## The volume per atom of InCuAgSn (P3m1) as a function of biaxial strain in the (10-10) plane

The aim was to find the biaxial strain in the (10-10) plane at which InCuAgSn (P3m1) has a volume per atom of 21.164 Å³, to within 0.030 Å³, using PBEsol calculations in GPAW. The available runs are restricted to 0, +1, +2 and +3 %, and intermediate settings were not computed.

The first run, at 0 %, gives 20.738 Å³. So far the result is too low. Because stretching a crystal usually gives it more volume, the search continued with +1 % and obtained 20.925 Å³. From a straight line through the two latest points, the target should lie at about +2.3 %. The closest setting, +2 %, gives 21.148 Å³. The result falls within the tolerance, so no further runs are needed. In total the search took three runs.